This search finds the pressure that gives H3C4S2NO (P-1) a lattice parameter b of 5.383 Å, within 0.008 Å. Each run is an HSE06+D3 calculation in VASP. Calculations are available only at 0, 0.5, 1 and 1.5 GPa.

At 0 GPa, the first run yields 5.542 Å. The current value is too high, and pressure usually shortens the lattice parameters. This points to 1 GPa as the next setting. It gives 5.422 Å. A straight line through the two latest results meets the target near 1.32 GPa, so the next run uses 1.5 GPa and gives 5.385 Å. The value falls within the tolerance, and no further runs are needed.